**Tuning the mean nearest-neighbour distance of ZrTi3Si4 (Pm) through the pressure**

The aim is to find the pressure at which the mean nearest-neighbour distance of ZrTi3Si4 (Pm) reaches 2.507 Å, within 0.002 Å. Calculations with r2SCAN in VASP are used to answer this. Only the settings 0, 2, 4 and 8 GPa were available for the runs.

We start at 2 GPa, where the calculation yields 2.496 Å.

At this point the result is too low. It is known that pressure usually brings the atoms closer together. This points the search toward 0 GPa, where the value is 2.507 Å. This meets the target of 2.507 Å within the tolerance, so the search stops after two runs.